# Search for a target minimum direct gap among crystals of space group P-3m1

Out of 11 crystals of space group P-3m1, the search looks for one with a minimum direct gap of 2.12 eV ± 0.08 eV. Each candidate is calculated in turn with PBEsol in SIESTA. The candidates and their known mean atomic mass are as follows.

| candidate | mean atomic mass (u) |
|---|---|
| Li2SnN2 | 32.12 |
| SrCd2As2 | 92.46 |
| Pb6SeS5 | 123.54 |
| GaInN2 | 53.14 |
| CaAg2S2 | 63.99 |
| Al2GaInO6 | 33.45 |
| CaMg2Bi2 | 101.33 |
| Rb2CuSbCl6 | 56.89 |
| Y2S3 | 54.80 |
| CsAu3Se2 | 146.96 |
| YAl2N3 | 30.82 |

In earlier results for crystals of space group P-3m1, the minimum direct gap was mostly smaller when the mean atomic mass was higher. This tendency is used to select among the candidates.

The search starts with Pb6SeS5, which gives 0.25 eV.

Too low, so the search moves to a lower mean atomic mass. Li2SnN2, with 32.12 u, gives 2.17 eV.

The result is close enough to 2.12 eV, so this is the crystal that was looked for. The search took two runs.